At which pressure does the volume per atom of Ga5Sb2As3 (R3m) reach 25.37 Å³, within 0.10 Å³? Calculations with PBE in the unnamed code answer this. The available settings are 0, 2, 4 and 6 GPa. Runs at other settings are not possible.

Run 1 at 6 GPa: 23.91 Å³. It is known that pressure lowers the volume per atom. As the value so far is too low, 4 GPa is chosen next and yields 24.56 Å³. A straight line through the last two runs reaches the target at about 1.5 GPa. The nearest available setting, 2 GPa, gives 25.32 Å³. That is close enough to 25.37 Å³, and no further runs are made.